## Finding a crystal with the right band gap among crystals of space group P3_121

The question here is which of 9 crystals of space group P3_121 has a band gap of 6.1 eV, within 0.1 eV. We calculate the band gap one candidate at a time with PBE in the unnamed code. The table below lists the volume per atom for each candidate, taken from earlier calculations.

```
candidate  volume per atom (Å³)
Be2Ge                     13.40
Mg2Cl                     24.51
HgO                       18.89
GeO2                      14.40
CsC2                      33.37
SnO2                      18.38
Zn2S                      26.93
Si2Br                     31.27
CO2                        7.36
```

We can use a trend from earlier results: among crystals of space group P3_121, when the volume per atom goes up, the band gap mostly goes down. So when the band gap should be smaller, we pick a candidate whose volume per atom is larger.

We start with SnO2, and its band gap comes out as 1.9 eV.

As the result falls short of the target, CO2, with a smaller volume per atom of 7.36 Å³, is calculated next and gives 6.1 eV.

This result is close enough to 6.1 eV, which makes it the crystal we were after.